Let's find the biaxial strain in the (0001) plane at which the strain normal to the plane of TiS2 (CdI2 type) hits -0.956 %, within 0.100 %. We use GPAW with PBE+D3(BJ) for each run. The settings we can run are -2.4, -1.2, +1.2 and +2.4 %, and those are the only ones available to us.

The first run is at -1.2 %, and it gives 0.518 %.

The result is too high. It helps to recall that a crystal that is stretched in a plane usually gets thinner across it. Following that, we try +2.4 %, which gives -0.963 %.

That is within the tolerance of the target, so the search ends here.

An interpolation between the runs suggests that exactly -0.956 % is reached at about +2.38 %.